The task is to find the pressure at which Os (hcp) has a c-axis Drude plasma energy of 9.331 eV, to within 0.006 eV. Calculations with PBE, performed in VASP, provide the answer. The setup permits calculations at 0, 2, 4 and 6 GPa, and no other values can be chosen.

The first run, at 6 GPa, gives 9.364 eV. An initial value above the target, obtained at the limit of the range, left settings on only one side to try. Next was 4 GPa: 9.329 eV. With this value the target of 9.331 eV is met within the tolerance, and the search is finished.